**Looking through crystals that contain tin for a set value of density**

Which of these 9 crystals that contain tin reaches a density of 11.669 g/cm³, within 0.200 g/cm³? We find out by running MACE-MPA-0 in MACE on one candidate after another.

We start from the known mean atomic mass of each candidate:

| candidate | mean atomic mass (u) |
|---|---|
| SnSiO4 (P-42_1m) | 35 |
| Hf3SnO8 (I-42m) | 65 |
| Co2NiSn2S2 (C2/m) | 68 |
| HfTiSn2O6 (P4/mmm) | 56 |
| Mg3SnSe4 (Pm-3m) | 63 |
| HfTiSn2O8 (P3m1) | 49 |
| InCuSn2 (P-6m2) | 104 |
| CuPdSn2 (Pnnm) | 102 |
| Ni2AuSn (Amm2) | 108 |

We can use a trend from earlier results. For crystals that contain tin, the density is mostly higher where the mean atomic mass is higher.

Our first calculation, for InCuSn2, gives 7.061 g/cm³.

The value is too low. Going to a higher mean atomic mass, the next candidate is Ni2AuSn at 108 u, giving 11.807 g/cm³.

Close enough to 11.669 g/cm³. This crystal is the one we were after.